### Choosing the biaxial strain in the (010) plane that gives BN (Fmm2) a wanted band gap

The task is to find the biaxial strain in the (010) plane that gives BN (Fmm2) a band gap of 3.09 eV. The result may differ from the target by 0.01 eV. Each run uses LDA (VWN) in FLEUR. The geometries come from an earlier relaxation with rev-vdW-DF2, a separate method. We can run calculations at the following settings only: -2.4, -1.2, 0, +1.2 and +2.4 %.

At 0 %, the first run gives 3.22 eV. The value so far is too high. The direction of change is not yet known. A run at -1.2 % is made to find it. It gives 3.28 eV. Drawing a straight line through the last two results gives about +2.6 % for the target. The nearest setting available is +2.4 %. It yields 3.09 eV. The result falls inside the tolerance. The search is complete.